Calculations with GPAW 26.7.0 at the PBE+D3 level are applied to 10 crystals of three elements, one at a time, to find a crystal whose band gap is 2.825 eV within 0.100 eV. The geometries entering these calculations stem from an earlier relaxation with PBE.

Listed below is the known mean atomic mass of each candidate crystal.

```
candidate,mean atomic mass (u)
Al5AgSe8 (F-43m),62
Rb2SnBr6 (Fm-3m),85
In2SbP3 (P-6m2),74
Zn2SeS (P6_3mc),60
Si3GeO8 (P2/m),24
In2SbN (P3m1),91
Li12AgHg3 (Pm-3m),50
Mg2SeS (Pmc2_1),40
LiAsSe2 (Cc),60
CdSnO3 (C2/m),56
```

Earlier results for crystals of three elements point to a common trend: where the mean atomic mass is higher, the band gap is mostly smaller. This relation guided the choice of candidates.

1. The search starts with Al5AgSe8, for which the calculation gives 0.351 eV.
2. The value lies below the target, which points to a candidate whose mean atomic mass is lower. For Mg2SeS, with 40 u, the result is 2.792 eV.

As this result meets the target within the tolerance, this crystal is the one being looked for, and the search was complete after two runs.